**Finding the biaxial strain in the (001) plane that gives CoNi3Si8 (Pmmm) a chosen strain normal to the plane**

The aim is to find the biaxial strain in the (001) plane that brings the strain normal to the plane of CoNi3Si8 (Pmmm) to -1.0 % within 0.1 %. We calculate this with r2SCAN in VASP. We compute this quantity only at -1.5, -0.75, +0.75 and +1.5 %.

The search begins at -1.5 %, which yields 1.0 %. With the current value too high, we turn to +0.75 %, because a crystal that is stretched in a plane usually gets thinner across it. This run yields -0.5 %. A straight line through the last two runs reaches the target at about +1.50 %. The nearest available setting, +1.5 %, gives -1.0 %. The run at +1.5 % gives -1.0 % and meets the target of -1.0 %, after three runs in total.